The question in this section is which of 12 crystals of three elements has a band gap of 0.946 eV, to within 0.200 eV. The band gap was calculated one candidate at a time with HSE06 in VASP 6.6.1. Prior to the calculations reported here, each structure was relaxed with PBE. The following table lists the known mean atomic mass of each candidate.

| candidate | structure | mean atomic mass (u) |
|---|---|---|
| Cd5Te3Se2 | Cm | 110.3 |
| HfTi3O8 | P3m1 | 37.5 |
| Mg4CdSe5 | I-4m2 | 60.4 |
| ZrSiO4 | P-6m2 | 30.6 |
| ScCuTe2 | P3m1 | 90.9 |
| Be4TeO7 | F-43m | 23.0 |
| Ga3AlAs4 | Pm | 67.0 |
| Al2GaAs3 | Cmc2_1 | 58.1 |
| Mg3ZnO4 | P3m1 | 25.3 |
| Zn2SeS | Ima2 | 60.4 |
| ScAlN2 | Pna2_1 | 25.0 |
| ZrPtGe | half-Heusler | 119.6 |

In earlier results for crystals of three elements, the mean atomic mass and the band gap mostly move in opposite directions, with a higher mean atomic mass going with a smaller band gap, and this guided the choice. The search started with Mg4CdSe5, giving a band gap of 2.918 eV. Since the result is too high, I moved to ScCuTe2, whose mean atomic mass is higher at 90.9 u, and this gives 0.902 eV. This lies close enough to the target of 0.946 eV, so the search ended with this crystal after two runs.